This protocol describes a search through 9 crystals that contain selenium for a Fermi velocity of 4.04 ×10⁵ m/s, within 0.10 ×10⁵ m/s. The candidates are calculated one by one with SIESTA 5.4.2 at the WC level. For each candidate, the mean nearest-neighbour distance is known from previous calculations, as listed here.

```
candidate	structure	mean nearest-neighbour distance (Å)
InSe	rock salt	2.93
HgPSe2	R-3m	2.73
NiSe	NiAs type	2.49
ZnSe	rock salt	2.66
CoSe	NiAs type	2.45
HgAsSe2	R-3m	2.81
ScSe	rock salt	2.72
CdSe	rock salt	2.81
LiPSe2	P4/mmm	2.59
```

The choice is guided by earlier results for crystals that contain selenium. In those, crystals with a larger mean nearest-neighbour distance mostly show a higher Fermi velocity.

1. We start with ZnSe and obtain a Fermi velocity of 4.44 ×10⁵ m/s.
2. Too high. The next candidate should have a smaller mean nearest-neighbour distance, so we take LiPSe2, whose mean nearest-neighbour distance is 2.59 Å. Result: 4.14 ×10⁵ m/s.

This value matches the target of 4.04 ×10⁵ m/s, so the crystal is the one sought, and we stop here.